# Locating a target density of states near the Fermi level among films that contain titanium

A density of states near the Fermi level of 0.908 states/eV per atom, within 0.030 states/eV per atom, is sought among 14 films that contain titanium, calculating the candidates one by one with PBEsol in VASP.

The mean nearest-neighbour distance of each candidate, known from earlier calculations, is listed below.

```
candidate        crystal structure                    film  mean nearest-neighbour distance (Å)
TiNb3CN3(11-20)                R3m                   6.2 Å                                2.034
TiNbAl6(010)                  C2/m                   3.8 Å                                2.651
Ti4CN3(110)                 P4/mmm                  10.6 Å                                2.062
TiAlCo2(110)                P4/mmm                   4.1 Å                                2.385
ZrTi2N3(001)                  Immm                  13.8 Å                                2.097
TiAlNiRu(110)                 P4mm                   6.4 Å                                2.491
TiCu(001)                   P4/nmm                  11.7 Å                                2.555
TiNbCN(11-20)                  R3m                   9.2 Å                                2.075
HfTiCN(11-20)                  R3m                   7.8 Å                                2.087
HfTi3(0001)                      –  9 Å, Hf at the surface                                2.751
TiAlCoCu(110)                 P4mm                   9.9 Å                                2.437
TiAl2Cu(100)                Pmn2_1                   4.1 Å                                2.520
TiNbSi4(100)                  Pmma                   5.4 Å                                2.478
TiAg3(111)              Cu3Au type                   9.4 Å                                2.801
```

Earlier results for films that contain titanium show that those with a larger mean nearest-neighbour distance mostly have a higher density of states near the Fermi level. The choice of candidate follows this rule. The search starts with TiAlNiRu(110), which gives 0.484 states/eV per atom. This result is too low, so a crystal with a larger mean nearest-neighbour distance is taken next: TiAg3(111), with a mean nearest-neighbour distance of 2.801 Å. It gives 1.167 states/eV per atom. A straight line through the last two results puts the target at a mean nearest-neighbour distance of about 2.683 Å. Of the crystals left, TiNbAl6(010) comes nearest, at 2.651 Å, and gives 0.955 states/eV per atom. The last two results, joined by a straight line, point to a mean nearest-neighbour distance of about 2.618 Å. Of the remaining crystals, TiCu(001), with 2.555 Å, is closest and gives 1.114 states/eV per atom. The rule of thumb fails for TiCu(001), whose result moved away from the target, so more than the mean nearest-neighbour distance is at work. The search goes on. Since the result is too high, TiAl2Cu(100) is taken next, with its smaller mean nearest-neighbour distance of 2.520 Å. It gives 0.900 states/eV per atom. This crystal matches the target, and the search ends here.